We want to find, among 17 crystals of 5 elements, a crystal with an effective hole mass of 1.227 mₑ, allowing 0.070 mₑ either way. The effective hole mass is calculated for one candidate after another with PBE in VASP.

Here is the minimum direct gap for each candidate, as found in earlier calculations.

```
candidate	structure	minimum direct gap (eV)
LiScZrHfO6	I-4	3.14
ZnBeCd3Te4Se	C222	0.87
Al3GaIn2P2N4	P1	1.45
MgZnCd3Te4Se	C222	0.87
LiZrTiBiO6	Cm	3.22
Li2AgAuPd2O4	Pmm2	0.61
KYTaBiO6	P4mm	2.24
HfTiSi2N4O2	P1	2.47
LaHfAlPbO6	F-43m	3.23
YTaNbAlO8	P2	3.52
BaSrHfTiO6	F-43m	2.41
ScAlGaBiO6	R3	3.17
SrZrTiPbO6	Pmm2	2.77
Mg4Hf2SiSnN8	P1	2.66
Zn2CdSnTe2Se2	Cmm2	1.15
ZrHfSi2N4O2	P1	2.95
KLaZrHfO6	I-4	3.81
```

For crystals of 5 elements, earlier results suggest that a larger minimum direct gap usually goes with a larger effective hole mass. This helps us decide which candidate to try.

1. Our first calculation is for YTaNbAlO8, with a result of 1.892 mₑ.
2. We are above the target, so we go to BaSrHfTiO6, whose minimum direct gap of 2.41 eV is smaller. This gives 1.195 mₑ.

This lies within the tolerance, so the search ends with this crystal.